The question addressed here is which of 12 crystals of three elements has a Debye temperature of 317.5 K, within 10.0 K. The Debye temperature is calculated with PET-OMAD-S in UPET 0.3.1 for one candidate at a time. The table below gives the volume per atom of the candidates, taken from earlier calculations.

```json
[
  {"candidate": "PdPtAs4", "structure": "P2_1/c", "volume per atom (Å³)": 17.9},
  {"candidate": "Ca2AsP5", "structure": "Cm", "volume per atom (Å³)": 19.8},
  {"candidate": "Ta5MoN6", "structure": "Pmm2", "volume per atom (Å³)": 10.5},
  {"candidate": "TaAgO3", "structure": "R-3c", "volume per atom (Å³)": 12.0},
  {"candidate": "Cd2PdPt", "structure": "C2/m", "volume per atom (Å³)": 16.8},
  {"candidate": "YAgSn", "structure": "P-62m", "volume per atom (Å³)": 22.7},
  {"candidate": "WSi3C4", "structure": "P3m1", "volume per atom (Å³)": 10.9},
  {"candidate": "GeSn2Se4", "structure": "C2/m", "volume per atom (Å³)": 25.2},
  {"candidate": "AlIn6As7", "structure": "I-4m2", "volume per atom (Å³)": 27.4},
  {"candidate": "Co3NiSi8", "structure": "Pm-3m", "volume per atom (Å³)": 12.6},
  {"candidate": "KHgBr3", "structure": "cubic perovskite", "volume per atom (Å³)": 33.2},
  {"candidate": "Lu3TiN4", "structure": "Pm-3m", "volume per atom (Å³)": 11.8}
]
```

The choice of candidates is guided by earlier results for crystals of three elements, in which the Debye temperature is mostly lower where the volume per atom is larger. Starting with Lu3TiN4, the calculation gives a Debye temperature of 555.5 K. Since this is too high, a crystal with a larger volume per atom is taken next: YAgSn, with a volume per atom of 22.7 Å³, which gives 266.8 K. A straight line through the last two results puts the target at a volume per atom of about 20.8 Å³. Among the remaining candidates, Ca2AsP5 comes nearest, with 19.8 Å³, and it gives 323.4 K. This is accordingly the crystal that the search set out to find.